Sought here is a crystal among 9 indium vacancies with a defect formation energy of 5.889 eV, within 0.100 eV. Values come from PET-OMat-S in UPET, one candidate at a time. Listed below is the outward shift of the neighbours for each candidate, taken from earlier calculations.

| candidate | crystal structure | defect | mean outward shift of neighbours (Å) |
|---|---|---|---|
| In3AsP2 | Imm2 | In vacancy (next to 2 As and 2 P), cell of 29 atoms | -0.309 |
| Ga2In2AsP3 | R3m | In vacancy (next to 4 P), cell of 31 atoms | -0.202 |
| In4SbAs3 | Cm | In vacancy (site 5 of 6), cell of 31 atoms | -0.363 |
| GaIn2N3 | P3m1 | In vacancy (site 1 of 4), cell of 35 atoms | 0.150 |
| In4SbAsP2 | Amm2 | In vacancy (next to 2 As and 2 P), cell of 31 atoms | -0.215 |
| InPt5Pb | P4/mmm | In vacancy, cell of 27 atoms | -0.091 |
| AlIn5N6 | P3m1 | In vacancy (site 1 of 5), cell of 35 atoms | 0.206 |
| ScAl3In2N6 | P31m | In vacancy, cell of 35 atoms | 0.025 |
| KIn9Co2 | P6/mmm | In vacancy (10-fold site), cell of 23 atoms | -0.039 |

The choice is guided by earlier results for indium vacancies: where the outward shift of the neighbours is larger, the defect formation energy is mostly higher too. Starting with the In vacancy in Ga2In2AsP3 gives 3.576 eV. Since the result falls short of the target, the In vacancy in ScAl3In2N6 follows, with a larger outward shift of the neighbours of 0.025 Å, and yields 5.851 eV. The search ends here, after two runs: this crystal meets the target, 5.889 eV.